The task is to determine at which biaxial strain in the (001) plane the mean nearest-neighbour distance of CoF2 (P4_2/mnm) comes to 1.96 Å within 0.01 Å. Each run is a PBEsol+U calculation in SIESTA 5.4.2. The setting cannot be varied freely here, because results can be obtained at -3.6, -2.4, -1.2 and 0 % and at no other values.

Our first run is made at -2.4 %, and it gives 1.98 Å. At this stage the value is too high. It is known that stretching a crystal usually moves its atoms apart, and so the setting -3.6 % should bring the value closer to the target. The run gives 1.96 Å. Since this is close enough to the target of 1.96 Å, no further runs are needed.